Which biaxial strain in the (10-10) plane gives Be (hcp) the volume per atom I want

To find the biaxial strain in the (10-10) plane at which the volume per atom of Be (hcp) comes to 8.020 Å³, give or take 0.020 Å³, I did a series of r2SCAN runs in the unnamed plane-wave code. I have -1.5, -0.75, 0, +0.75 and +1.5 % to choose from when setting up runs, and nothing in between.

I started at 0 %, which gives 7.901 Å³. The result so far is too low. Since stretching a crystal usually gives it more volume, I moved to +1.5 %, which gives 8.116 Å³. From a linear estimate over the last two runs, the target should be near +0.83 %. The nearest setting I can use is +0.75 %: 8.008 Å³. This lies within the tolerance, which ends the search after three runs.

The table below lists every run from this page in the order they were done.

| strain (%) | volume per atom (Å³) |
|---|---|
| 0 | 7.901 |
| 1.5 | 8.116 |
| 0.75 | 8.008 |